This section finds the strain along [110] under uniaxial stress at which the maximum lasting d-shell moment of Fe (fcc) comes to 1.711 μB, within 0.040 μB, using calculations with PBEsol+DMFT in w2dynamics 1.1.5 on the bands of Quantum ESPRESSO 7.5. All structures used here had previously been relaxed with r2SCAN. DMFT describes the paramagnet at 600 K. Calculations are available only at -1.5, -1, -0.5 and 0 %.

The first run, at −1.5 %, gives 1.807 μB. At the first setting, which lies at the edge of the range, the value was too high. The search continues on the only side left, with −1 %, and the result is 1.804 μB. That moved toward the target without reaching it. The next run goes further, to −0.5 %, and gives 1.798 μB. The last step helped but fell short, so 0 %, further on, comes next. It yields 1.604 μB. Since −0.5 % and 0 % are neighbouring settings whose results bracket the target of 1.711 μB, and neither is within the tolerance, no setting fits. The best available is −0.5 %, giving 1.798 μB. Joining the two results by a straight line suggests about −0.28 %.